At which thickness of a film with (001) faces does the minimum direct gap of BaS (rock salt) come to 2.171 eV, within 0.005 eV? This is answered by PBE calculations carried out in VASP. Runs are restricted to 9.6, 12.9, 16.1 and 19.3 Å, and no other settings can be used.

Starting at 16.1 Å, the result is 2.132 eV.

The value is too low. To find which way to go, a run at 19.3 Å is made, giving 2.111 eV.

Going the other way, a run at 12.9 Å gives 2.169 eV.

Since the target is reached within the tolerance, the search is complete.